**Screening crystals of space group P3m1 by elastic constant C12**

Target: an elastic constant C12 of 42.49 GPa, tolerance 1.00 GPa, among 13 crystals of space group P3m1. The calculations use Stillinger-Weber in LAMMPS and treat one candidate at a time. The table lists the volume per atom of every candidate, taken from earlier calculations.

| candidate | volume per atom (Å³) |
|---|---|
| ZnCdHgSe3 | 26.032 |
| ZnCdSe2 | 25.079 |
| Cd5HgSe4S2 | 26.777 |
| Cd6TeS5 | 26.188 |
| ZnCdTe2 | 31.018 |
| Zn3Te2S | 25.493 |
| Zn5HgS6 | 20.624 |
| Cd3HgTe2Se2 | 30.698 |
| Hg3TeSeS | 28.720 |
| Zn2Cd4SeS5 | 23.395 |
| Cd4TeSe3 | 29.164 |
| Zn3Hg3Se5S | 24.803 |
| Hg6TeS5 | 26.310 |

Earlier results for crystals of space group P3m1 show a trend: as the volume per atom grows, the elastic constant C12 mostly falls. This trend steers the choice of the next candidate.

1. The search begins with Cd4TeSe3, whose elastic constant C12 is 32.15 GPa.
2. The result stays under the target. The next candidate, Cd5HgSe4S2, has a smaller volume per atom (26.777 Å³) and gives 35.38 GPa.
3. A straight line through the last two results puts the target at a volume per atom of about 21.523 Å³. Of the remaining candidates, Zn5HgS6 comes closest (20.624 Å³) and gives 59.38 GPa.
4. From a straight line through the last two points, the target falls at a volume per atom of about 24.954 Å³. We take ZnCdSe2 (25.079 Å³), the nearest one left, and get 43.29 GPa.

That is within the tolerance, so this crystal is the one sought. The search stops here.